At which pressure does the volume per atom of Cd3Ni4Ge3 (P2/m) reach 14.056 Å³, within 0.100 Å³? We answer this with PET-OMat-S calculations in UPET 0.3.1. Only the settings 0, 5, 10, 15 and 20 GPa are available, so the search is limited to these values.

Run one is at 0 GPa. It gives 16.076 Å³. Because pressure lowers the volume per atom and the current value is too high, the next setting to try is 10 GPa. This yields 14.826 Å³. A linear estimate based on the last two runs gives 16.2 GPa. Next is 15 GPa, the closest available setting, with a result of 14.379 Å³. Following a straight line through the two latest results, the target should lie near 18.6 GPa. The run at 20 GPa, the nearest setting, gives 14.000 Å³. The value lies within the tolerance of the target, so no further runs are needed.